For Cd2Hg2Te3S (Pm), the aim is a mean nearest-neighbour distance of 2.6718 Å, within 0.0010 Å, and the quantity to be varied is the biaxial strain in the (100) plane. The calculations were carried out at the PBEsol level in Quantum ESPRESSO. Calculations are, however, available only at -2.4, -1.2, 0, +1.2 and +2.4 %, so the answer must be drawn from these settings alone.

At 0 %, the calculation yields 2.6787 Å.

−1.2 % is the setting taken next. The reasoning is straightforward: the value is at present too high, and stretching a crystal usually moves its atoms apart. At −1.2 % the calculation gives 2.6724 Å. The result lies within the tolerance, so no further runs are needed.